Calculations with PET-MAD-S 1.6 in UPET 0.3.1 are used to find the share of Li replaced by Mg that gives Li (bcc) an elastic constant C44 of 42.18 GPa, with a tolerance of 0.20 GPa. Runs are available at 0, 12.5, 62.5, 87.5 and 100 % and at no intermediate or further settings.

The first run, at 0 %, gives 10.12 GPa. The first run used a setting at one end of the available range, and the result was too low. Only settings on one side are therefore left, and 12.5 % was run next. It gave 12.33 GPa. The direction was right, but a larger step is needed. At 62.5 %, the result is 34.33 GPa. Drawing a straight line through the last two points puts the target near 80 %. The run at 87.5 %, the nearest available setting, gives 42.19 GPa. The result is within the tolerance, which ends the search. In total, four runs were needed.